**Band gap of ZnS (P6_3mc) as a function of biaxial strain in the (0001) plane**

The aim is to find the biaxial strain in the (0001) plane for which ZnS (P6_3mc) has a band gap of 2.425 eV, to within 0.010 eV. Calculations with PBEsol+D3(BJ), carried out in SIESTA, serve this purpose. The calculations rest on crystal structures obtained beforehand by relaxation with PBEsol. Calculations can be performed only at the following settings: -2, -1, 0, +1 and +2 %.

At +2 %, the first run produces a value of 2.180 eV.

A result below the target at the outermost setting leaves only one direction open for the search. The calculation proceeds to +1 %, which gives 2.312 eV.

A straight line fitted to the last two values meets the target at approximately +0.1 %. The run at 0 %, the setting closest to this estimate, returns 2.424 eV.

This agrees with the target within the tolerance, so no further calculation is required.

The following table summarizes all runs in the order in which they were performed.

```
strain (%)  band gap (eV)
2                   2.180
1                   2.312
0                   2.424
```